In this example we ask at which biaxial strain in the (110) plane the band gap of SiC (zinc blende) reaches 1.16 eV, within 0.02 eV. We answer the question with calculations using PBEsol in GPAW. In the present case, a calculation can be run at -2.25, -1.5, -0.75 and 0 % only.

Our starting point is 0 %, which gives 1.24 eV.

Since the first run sat at the edge of the available settings and its value was too high, the remaining settings all lie on one side. Of these, −0.75 % is tried next and gives 1.15 eV.

The result meets the target of 1.16 eV within the tolerance, and no further runs are needed.